# Finding the volume per atom that gives RhN (zinc blende) the pressure I want

The aim is to locate the volume per atom for which the pressure of RhN (zinc blende) comes to 14 GPa within 1 GPa, using PBE in VASP 6.6.1. The calculations can only be done at 11.492, 11.674, 11.918, 12.161, 12.404, 12.647 and 13.012 Å³, not at values in between.

At 13.012 Å³, the first result is −13 GPa. At this point the result is too low. We know that a smaller volume means a higher pressure, so the search moves to 12.161 Å³, and that run gives 0 GPa. A linear estimate from the last two results points to roughly 11.24 Å³. Running at 11.492 Å³, the nearest setting to that, gives 14 GPa. That meets the target within the tolerance, so we can stop here.

To keep track of everything, I have put all the runs in one table, in the order they were done.

| volume per atom (Å³) | pressure (GPa) |
|---|---|
| 13.012 | −13 |
| 12.161 | 0 |
| 11.492 | 14 |